Among 13 crystals of space group P4/mmm, a crystal with a volume per atom of 33.571 Å³ within 1.000 Å³ is sought. The volume per atom is obtained for one candidate after another from PBE calculations in the unnamed plane-wave code.

Known values of the mean atomic mass for the candidates are as follows.

| candidate | mean atomic mass (u) |
|---|---|
| Cu3O | 51.66 |
| In2Te2S | 103.38 |
| TaSBr | 97.64 |
| Al6NiPd5 | 62.72 |
| SrMo | 91.78 |
| Si2Sn5 | 92.82 |
| CoSi2 | 38.37 |
| CaZr | 65.65 |
| Rb2Ag | 92.94 |
| YTaTe2I | 130.39 |
| ZrMnN2 | 43.54 |
| Mg3O | 22.23 |
| NaRu | 62.03 |

For crystals of space group P4/mmm, earlier results indicate that the volume per atom is mostly larger where the mean atomic mass is higher. This trend is used to select the next candidate.

1. The initial candidate is ZrMnN2, which gives 10.054 Å³.
2. To raise the result, the next crystal has a higher mean atomic mass: SrMo, at 91.78 u. Its calculation gives 23.019 Å³.
3. Since the result falls short of the target, the next candidate should have a higher mean atomic mass. This is In2Te2S (103.38 u), which gives 34.557 Å³.

This crystal matches the target of 33.571 Å³ within the tolerance. The search ends after three runs.